## Finding the pressure at which CdCu2SnO4 (P-3m1) reaches a target lattice parameter c

Using PBE+D3(BJ) in GPAW, I look for the pressure at which CdCu2SnO4 (P-3m1) reaches a lattice parameter c of 11.12 Å, within 0.02 Å. I can run calculations only at the following settings: 0, 1, 2 and 3 GPa.

I start at 1 GPa and obtain 10.99 Å. Result so far: too low. It is known that pressure usually shortens the lattice parameters, which points to 0 GPa. That run gives 11.11 Å. That is within the tolerance, so the search ends here.